### Strain along [110] under uniaxial stress needed for a given transverse strain in Hf3TiO8 (I-42m)

Question: at which strain along [110] under uniaxial stress does the transverse strain of Hf3TiO8 (I-42m) reach 0.6 %, within 0.1 %? Calculations with r2SCAN in VASP answer it. The accessible settings are limited to -2.4, -1.2, +1.2 and +2.4 %.

First run: -2.4 %, giving 1.2 %.
The result so far is too high. As a crystal that is stretched in one direction usually shrinks across it, the search moves to +1.2 %, which yields -0.6 %.
By a straight line through the last two points, the target lies at about -1.2 %. -1.2 % is nearest and gives 0.6 %.
This matches the target of 0.6 % within the tolerance, so the search ends after three runs.

Every run made so far is collected below, earliest first.

```json
[
  {"strain (%)": -2.4, "transverse strain (%)": 1.2},
  {"strain (%)": 1.2, "transverse strain (%)": -0.6},
  {"strain (%)": -1.2, "transverse strain (%)": 0.6}
]
```